Task: find the share of In replaced by Ga at which the lattice parameter c of In5Sb3P2 (Imm2) reaches 6.122 Å, within 0.020 Å. Each run calculates the lattice parameter c with LDA in SIESTA. Each run must use one of the following settings: 0, 20, 60, 80 and 100 %.

The first run, at 0 %, gives 6.210 Å. The value from the first run, made at an end of the range, is too high. The settings left all lie on one side. The next run uses 60 % and yields 5.983 Å.

The last two runs give a linear estimate of about 23 %, so the next run is at 20 %, the nearest available setting. It gives 6.124 Å. That is close enough to 6.122 Å, and no further runs are made.